To identify which of 13 crystals that contain lanthanum had a density of 4.857 g/cm³ within 0.100 g/cm³, the candidates were calculated individually with PET-OMAD-S in UPET. The mean atomic mass of each candidate was already known and is listed in the following table.

\begin{tabular}{lrr}
\hline
candidate & structure & mean atomic mass (u) \\
\hline
La2SO2 & P-3m1 & 68 \\
LaAgSO & P3m1 & 74 \\
La2SbAs & P4/mmm & 119 \\
LaBe & CsCl type & 74 \\
LaAlSi & P-6m2 & 65 \\
LaLuS3 & Pnma & 82 \\
La2Cu2SnPb & P-6m2 & 122 \\
LaSn3 & Cu3Au type & 124 \\
La2ZnAlAg4 & R-3m & 100 \\
La3GaIn4 & I4/mcm & 118 \\
LaLuAl2O6 & R32 & 46 \\
LaLuV2O8 & I-4m2 & 45 \\
LaSc6InN8 & C2/m & 40 \\
\hline
\end{tabular}

For crystals that contain lanthanum, previous results indicated that the mean atomic mass and the density mostly rose together, those with a higher mean atomic mass having a higher density. This informed the selection. LaLuS3 was calculated first, and its density was found to be 5.736 g/cm³. Being too high, the result led to the choice of LaAlSi, a crystal with a lower mean atomic mass of 65 u, which yielded 4.824 g/cm³. The crystal that met the target was LaAlSi, with 4.824 g/cm³, found after two runs.